The aim of this part of the work was to locate the biaxial strain in the (0001) plane for which the in-plane stress of VMoSe2S2 (P3m1) equals -5.80 GPa within a tolerance of 0.50 GPa. The calculations were carried out with PBE+D3(BJ) in VASP. Since runs are possible only at -2.4, -1.2, +1.2 and +2.4 %, the answer is restricted to these values.

An initial calculation at +1.2 % yields 2.62 GPa. It is known that more stretching needs more tensile stress. As the current result was too high, this pointed to -2.4 % as the next setting, and the run there gave -5.83 GPa. This value lies within the tolerance, so the search was complete after two runs. If one interpolates between the runs, the target of exactly -5.80 GPa is reached near -2.39 %.